The strain along [100] under uniaxial stress at which the mean nearest-neighbour distance of TiNbN2 (P4/mmm) comes to 2.1661 Å, within 0.0004 Å, is sought. Calculations were performed with PBE in Quantum ESPRESSO 7.5. No settings other than -2, -1, 0, +1 and +2 % were considered in the calculations.

A first run is made at 0 %. It gives 2.1625 Å.

The result lies below the target. To find the direction, a second run is performed at +2 %, which yields 2.1578 Å.

The target is estimated at about -1.5 % by a straight line through the two latest runs. The nearest setting that can be used is -2 %, and it gives 2.1663 Å.

The deviation from the target is within the tolerance. The search was therefore closed.